### A screen of films with (110) faces by surface energy

Which of 11 films with (110) faces had a surface energy of 0.98 J/m², within 0.08 J/m²? The surface energy was calculated for one candidate at a time with PET-OMat-S+D3(BJ) in UPET. Below are the candidates together with their mean nearest-neighbour distance, as found in earlier calculations.

| candidate | crystal structure | film | mean nearest-neighbour distance (Å) |
|---|---|---|---|
| ZrPtSi(110) | half-Heusler | 4.3 Å | 2.533 |
| GaN(110) | zinc blende | 9.5 Å | 1.916 |
| KCl(110) | rock salt | 6.6 Å | 3.103 |
| AlCuTe2(110) | I-42d | 8.5 Å | 2.550 |
| LiPN2(110) | I-42d | 9.7 Å | 1.710 |
| InCuSe2(110) | I-42d | 4.2 Å | 2.454 |
| VCrO4(110) | Cmcm | 4.6 Å | 1.822 |
| CaB6(110) | Pm-3m | 5.9 Å | 1.854 |
| GaP(110) | zinc blende | 7.7 Å | 2.341 |
| InAgSe2(110) | I-42d | 4.3 Å | 2.564 |
| CsCl(110) | rock salt | 7.5 Å | 3.443 |

Previous calculations on films with (110) faces had shown a tendency for the surface energy to be lower when the mean nearest-neighbour distance was larger. That tendency guided which candidate came next.

The search began with CsCl(110), which gave 0.26 J/m². The result fell short, so a crystal with a smaller mean nearest-neighbour distance came next. InAgSe2(110), at 2.564 Å, gave 0.41 J/m². With the result too low, the next pick was InCuSe2(110), whose mean nearest-neighbour distance was smaller at 2.454 Å. It gave 0.50 J/m². The last two points, on a straight line, placed the target at a mean nearest-neighbour distance of about 1.867 Å. Among those left, CaB6(110) with 1.854 Å came closest. Its result was 3.11 J/m². A linear estimate from the last two results pointed to a mean nearest-neighbour distance of roughly 2.344 Å. The closest candidate left was GaP(110) (2.341 Å), which gave 1.02 J/m². That was close enough to 0.98 J/m², so this crystal was the one the search had been looking for. It took five runs.